**Finding a crystal with a given mean nearest-neighbour distance among crystals that contain nitrogen**

The candidates are 12 crystals that contain nitrogen. The goal is a mean nearest-neighbour distance of 2.1500 Å, within 0.0200 Å. We calculate the mean nearest-neighbour distance of one candidate after another, with PBE+D3(BJ) in GPAW 26.7.0.

Known values of the mean atomic mass for all candidates:

```
candidate  structure  mean atomic mass (u)
B4SbN3         P-6m2                    26
GaAlN2           R3m                    31
ZrHfN2Cl2       C2/m                    61
GaSbAsN         Pmm2                    70
B2PN            Pmm2                    17
Al2PN            R3m                    25
ZnGeN2          P3m1                    42
Zn2IN           P3m1                    68
Zn2BrN          P3m1                    56
SnNCl           P3m1                    56
Al2AsN        P4/mmm                    36
TaBrN          P-3m1                    92
```

For crystals that contain nitrogen, those with a higher mean atomic mass mostly have a larger mean nearest-neighbour distance. This guides the choice. GaSbAsN is calculated first. Its mean nearest-neighbour distance is 2.2317 Å. The result is above the target. We pick a crystal with a lower mean atomic mass. This is Zn2IN, at 68 u. It gives 2.1454 Å. This crystal matches the target. The search ends.